Searching among point defects in crystals that contain antimony for a prescribed change in volume per atom

We seek, among 15 point defects in crystals that contain antimony, a crystal with a change in volume per atom of -0.5 % to within 0.1 %. Each candidate is calculated in turn with PET-OMAD-S, using UPET. As a starting point, the following table lists the distance to the site's neighbours for each candidate, as known from earlier calculations.

```
candidate,crystal structure,defect,mean distance to neighbours (Å)
In4SbAs2N,Pmm2,25% C,2.191
LiSb,P4/mmm,"Au-doped, cell of 32 atoms",3.081
Al2SbAs,P-4m2,"Sn-doped, cell of 32 atoms",2.717
In3Sb2As,P-3m1,"Se-doped, cell of 24 atoms",2.903
Al2In2SbAs2P,Pm,12.5% Si,2.524
GaInSb2,Cm,"Hg-doped, cell of 24 atoms",2.757
In2AuSb3,Imm2,"Si-doped, cell of 30 atoms",2.598
Cu3SbS4,I-42m,"Ge-doped, cell of 32 atoms",2.273
AlGaSbAs,R3m,"Si-doped, +0.8% biaxial strain in the (0001) plane, cell of 28 atoms",2.469
AlInSbAs,P3m1,"Ge-doped, cell of 36 atoms",2.547
Al2In2SbAs3,Pmm2,"P-doped, cell of 32 atoms",2.491
Ga2InBi2Sb,P3m1,"Pb-doped, cell of 24 atoms",2.997
In5SbAs4,R3m,6.67% Mg,2.614
AlSb,zinc blende,"As-doped, cell of 32 atoms",2.507
AlGaIn2Sb4,P-4m2,"Si-doped, cell of 32 atoms",2.634
```

For point defects in crystals that contain antimony, earlier results suggest a simple guide: a larger distance to the site's neighbours usually comes with a larger change in volume per atom. The choice of candidates follows this rule.

1. We begin with Si-doped AlGaIn2Sb4, for which the calculation gives -0.3 %.
2. Since the result exceeds the target, we turn to a smaller distance to the site's neighbours and take In5SbAs4 with 6.67% Mg, with 2.614 Å, which gives -0.5 %.

This is the crystal that was sought, and the search ends here.